**Finding the strain along [010] under uniaxial stress that sets the mean nearest-neighbour distance of Ca3GeS (Imma)**

Worked exercise: using PET-OMat-S+D3(BJ) in UPET, determine the strain along [010] under uniaxial stress for which the mean nearest-neighbour distance of Ca3GeS (Imma) equals 2.745 Å to within 0.001 Å. We are restricted to the settings -4.5, -3, -1.5 and 0 %, since runs are possible at these and at no others.

The opening run is made at -1.5 %, and it returns 2.737 Å.
It is known that stretching a crystal usually moves its atoms apart. With the present result too low, that points us towards 0 %, and the calculation there gives 2.745 Å.
This meets the target of 2.745 Å within the tolerance, and the search ends after two runs.